### Searching among crystals that contain aluminium for a crystal with a set minimum direct gap

The task is to find, among 11 crystals that contain aluminium, one with a minimum direct gap of 3.06 eV to within 0.10 eV. I run PBEsol in GPAW 26.7.0 for one candidate after another. The crystal structures used here had been relaxed beforehand with r2SCAN. I start from the known mean atomic mass of the candidates, listed here.

```
candidate           mean atomic mass (u)
AlInAsP (Pmn2_1)                      62
AlN (wurtzite)                        20
CaZrAl2O6 (R32)                       28
Al2InSb3 (Imm2)                       89
LaNb2AlO8 (Cm)                        40
AlGaIn2N4 (Cm)                        48
Al2InAsP2 (I-4m2)                     51
LaTiAlPbO6 (F-43m)                    52
Ba2TaAlO6 (P4/mmm)                    58
AlInP2 (R3m)                          51
Al5InAs5P (Cm)                        55
```

In earlier results for crystals that contain aluminium, the minimum direct gap mostly went down when the mean atomic mass went up. This guides the search. I start with AlInP2, which gives 1.49 eV. That is too low, so I take a crystal with a lower mean atomic mass next: CaZrAl2O6, whose mean atomic mass is 28 u. It gives 3.69 eV. Drawing a straight line through the last two points, I expect the target near a mean atomic mass of 35 u. I take LaNb2AlO8, at 40 u the nearest one left, and get 3.09 eV. That matches the target of 3.06 eV within the tolerance, and I stop after three runs.